The aim here is a volume per atom of 20.66 Å³ for MgSe (rock salt), to within 0.02 Å³, by adjusting the strain along [001] under uniaxial stress. Each trial is a calculation with PBEsol in the unnamed plane-wave code. It helps to keep in mind that the calculations cover just 0, +1.2, +2.4 and +3.6 %, and nothing beyond these settings.

We begin at 0 %, which gives 20.23 Å³. It is known that stretching a crystal usually gives it more volume. Because the result obtained so far is too low, the next run uses +2.4 %, and it yields 20.52 Å³. A straight line through the last two runs reaches the target at about +3.6 %. The nearest available setting is +3.6 %, which gives 20.67 Å³. With this, the target of 20.66 Å³ is met within the tolerance, and no further runs are needed.